This entry looks for a defect formation energy of 0.710 eV, to within 0.100 eV, among 11 point defects in crystals that contain arsenic, calculating one candidate at a time with PET-OMat-S in UPET 0.3.1.

Previous calculations give these maximum shifts of a host atom for the candidates.

| candidate | crystal structure | defect | max. shift of a host atom (Å) |
|---|---|---|---|
| Al2In4AsP5 | Pm | P vacancy (site 4 of 5), cell of 23 atoms | 0.3 |
| Al5GaAs6 | Cm | As vacancy (site 4 of 6), cell of 35 atoms | 0.2 |
| GaIn3AsP3 | R3m | As vacancy, cell of 31 atoms | 0.3 |
| Al4Ga2As5P | P3m1 | Ga-on-As antisite (site 4 of 5), cell of 36 atoms | 0.1 |
| FeAs2 | Pnnm | H interstitial, cell of 25 atoms | 0.1 |
| Ga3AlAs4 | Pm-3m | As-on-Al antisite, cell of 32 atoms | 0.0 |
| In3Sb2As | P3m1 | As-on-Sb antisite (site 1 of 2), cell of 24 atoms | 0.1 |
| B2AsN | P-4m2 | N vacancy, cell of 31 atoms | 0.4 |
| Ni2SbAs | P-6m2 | Ni vacancy, cell of 31 atoms | 0.2 |
| AlGaIn4As2P4 | C222 | Ga-on-In antisite (site 1 of 2), cell of 24 atoms | 0.1 |
| Al3As2P | P3m1 | P-on-As antisite (site 1 of 2), cell of 54 atoms | 0.1 |

Previous data on point defects in crystals that contain arsenic link a larger maximum shift of a host atom to a higher defect formation energy in most cases, and that steers which candidate comes next.

First candidate: the N vacancy in B2AsN, with a defect formation energy of 3.208 eV. With the value too high, the As vacancy in Al5GaAs6 comes next for its smaller maximum shift of a host atom of 0.2 Å, and it gives 3.382 eV. The As vacancy in Al5GaAs6 moves the value away from the target, contrary to the rule of thumb. The maximum shift of a host atom alone does not decide the outcome, so the search continues. With the value too high, the As-on-Al antisite in Ga3AlAs4 comes next for its smaller maximum shift of a host atom of 0.0 Å, and it gives 0.694 eV. Found it. This crystal meets the tolerance after three runs.